Task: find the pressure at which the lattice parameter a of AlGa2BAs4 (Pm) reaches 5.4353 Å, within 0.0050 Å. Each trial is a GFN1-xTB calculation in tblite 0.8.0. The settings that can be run are 0, 1.5, 3 and 6 GPa, and nothing in between.

We start at 1.5 GPa and obtain 5.4595 Å. So far the result is too high, and it is known that pressure usually shortens the lattice parameters. The search therefore continues with 6 GPa and obtains 5.3861 Å. Taking a straight line through the last two points, the target falls at about 3.0 GPa. Running at the nearest setting, 3 GPa, gives 5.4326 Å. With this, the result is within the tolerance and we stop after three runs.